### Finding a crystal with a chosen net spin moment per atom among films with (100) faces

Among 8 films with (100) faces, we seek one whose net spin moment per atom equals 1.251 μB within 0.050 μB, evaluating the candidates one after another with PBEsol in Quantum ESPRESSO. The candidates and their densities of states near the Fermi level, known from earlier calculations, are listed below.

| candidate | crystal structure | film | DOS within 0.2 eV of the Fermi level (states/eV per atom) |
|---|---|---|---|
| FeNi3(100) | I4/mmm | 5.2 Å | 1.2 |
| Co2Ru(100) | – | 9 Å, Co at the surface | 1.3 |
| CoCuAg2(100) | Ama2 | 4.3 Å | 1.0 |
| Cr2SO3(100) | – | 9 Å, S at the surface | 0.4 |
| AlCoPt(100) | I4mm | 4.1 Å | 1.0 |
| FeCoPt(100) | Imm2 | 3.9 Å | 1.2 |
| MnFeNi2(100) | I-4m2 | 3.5 Å | 1.2 |
| Mn2RuGe(100) | Ama2 | 4.1 Å | 1.0 |

The choice of candidates was guided by earlier results for films with (100) faces, in which a higher density of states near the Fermi level mostly came with a larger net spin moment per atom.

The first calculation, for Cr2SO3(100), yields 0.667 μB. The result is below the target, so CoCuAg2(100), with a higher density of states near the Fermi level of 1.0 states/eV per atom, is calculated next and gives 0.398 μB. The result for CoCuAg2(100) runs against the rule of thumb and away from the target, indicating that the density of states near the Fermi level does not fully determine it. The search proceeds. Since the result lies below the target, we turn to a crystal with a higher density of states near the Fermi level, namely FeNi3(100) (1.2 states/eV per atom), which yields 1.260 μB. This crystal therefore meets the target of 1.251 μB, which completes the search after three runs.